A target Young's modulus among crystals that contain magnesium

This part of the data set looks for a crystal among 13 crystals that contain magnesium whose Young's modulus is 113 GPa, to within 8 GPa. Candidates are calculated one after the other with PBEsol in the unnamed code.

Values of the formation energy for all candidates, taken from earlier calculations, appear in the following table.

| candidate | formation energy (eV/atom) |
|---|---|
| MgZnSi2Sb2As2 (C2) | -0.07 |
| CaMgO4 (P2_1/c) | -1.86 |
| MgSnAsP (I2_12_12_1) | -0.28 |
| MgCuH3F (Amm2) | -0.63 |
| Sr2MgS3 (P-3m1) | -1.92 |
| Mg4TeSe2S (Pm) | -1.16 |
| MgZn4O5 (Imm2) | -1.70 |
| Mg2TaN3 (C2/m) | -1.21 |
| Mg2SiGeN4 (Pc) | -0.97 |
| MgGaInO4 (R3m) | -2.07 |
| Mg6Te5Se (C2/m) | -0.89 |
| Mg2GeSnP4 (I-4) | -0.29 |
| MgZnSe2 (Pmc2_1) | -0.93 |

Among crystals that contain magnesium, earlier results indicate that a higher formation energy mostly goes with a lower Young's modulus, so the search was steered by the formation energy of each candidate. The search begins with MgGaInO4, and the calculation gives 163 GPa. Being above the target, this calls for a higher formation energy. The next candidate is therefore MgZn4O5, whose formation energy of -1.70 eV/atom leads to 111 GPa. That result matches the target of 113 GPa, so this crystal is the one that was sought.